## Which of the crystals with the wurtzite structure has the wanted minimum optical phonon frequency

We look for a crystal with a minimum optical phonon frequency of 74 cm⁻¹ within 4 cm⁻¹ among 8 crystals with the wurtzite structure. Each candidate gets its own vdW-DF-C09 calculation in SIESTA 5.4.2.

We start from the known mean atomic mass of all candidates:

| candidate | mean atomic mass (u) |
|---|---|
| InN | 64.4 |
| CuO | 39.8 |
| GaN | 41.9 |
| CdSe | 95.7 |
| AlN | 20.5 |
| SiGe | 50.4 |
| AlP | 29.0 |
| ZnO | 40.7 |

To choose candidates, we use a trend from earlier results: among crystals with the wurtzite structure, a higher mean atomic mass mostly comes with a lower minimum optical phonon frequency.

A first calculation for AlN yields 232 cm⁻¹.

The value lies above the target, so the next candidate has a higher mean atomic mass: CdSe at 95.7 u, giving 24 cm⁻¹.

That is too low, so we take a crystal with a lower mean atomic mass: InN, with 64.4 u. It gives 76 cm⁻¹.

The result satisfies the target 74 cm⁻¹, so the search ends here. It takes three runs.